### As3H5O10 (P-1): solving for the share of As replaced by P at a given mean nearest-neighbour distance

We want the share of As replaced by P at which As3H5O10 (P-1) has a mean nearest-neighbour distance of 1.3169 Å, to within 0.0030 Å. The runs use rev-vdW-DF2 in VASP. The available settings are 0, 33.3, 66.7 and 100 %. There are no runs at any other setting.

The first run is at 100 % and gives 1.2531 Å.
We started at one end of the settings and landed too low. So the search continues on the only side left, with 66.7 %, giving 1.2624 Å.
Right direction, too short a step. So we go on to 33.3 %, which gives 1.3177 Å.
Inside the tolerance. The search finishes after three runs.